The search concerns ScInN2 (P3m1): which biaxial strain in the (0001) plane gives a strain normal to the plane of 1.761 %, within 0.200 %? It is carried out with PBE in SIESTA 5.4.2. Runs are restricted to the settings -1.5, -0.75, +0.75 and +1.5 %.

The first run is made at -0.75 %. Result: 0.849 %.

The value so far is too low. Since a crystal that is stretched in a plane usually gets thinner across it, -1.5 % was run next. It gave 1.675 %.

With this, the target of 1.761 % is matched within the tolerance. The search ends here.